Among 9 crystals of space group P-3m1, we look for a minimum direct gap of 1.89 eV. Anything within 0.06 eV will do. The minimum direct gap comes from r2SCAN calculations in VASP 6.6.1, done for one candidate after another.

Before we start, here is the formation energy of each candidate, taken from earlier calculations.

| candidate | formation energy (eV/atom) |
|---|---|
| Rb2AgI3 | -1.309 |
| Ca3SeO2 | -2.745 |
| KTlI2 | -1.330 |
| Sr3SeS2 | -2.432 |
| Hf2SnO6 | -3.098 |
| Ba2MgO3 | -2.569 |
| K2AgI3 | -1.310 |
| La2Al3BiO9 | -3.209 |
| SrAg2S2 | -1.062 |

Among crystals of space group P-3m1, a higher formation energy mostly goes with a smaller minimum direct gap. This guides our choice. We begin with SrAg2S2. Its calculated minimum direct gap is 1.24 eV. To bring the value up, the next candidate has a lower formation energy: KTlI2 (-1.330 eV/atom). The result is 3.42 eV. From a straight line through the last two results, we expect the target near a formation energy of -1.142 eV/atom. Among those left, Rb2AgI3 is nearest, with -1.309 eV/atom. There we get 2.98 eV. After three runs, the search stops here. The results so far and the search rule point to a formation energy between -1.309 eV/atom and -1.062 eV/atom. None of the untried candidates has a value in that range. The closest result was that of SrAg2S2, at 1.24 eV.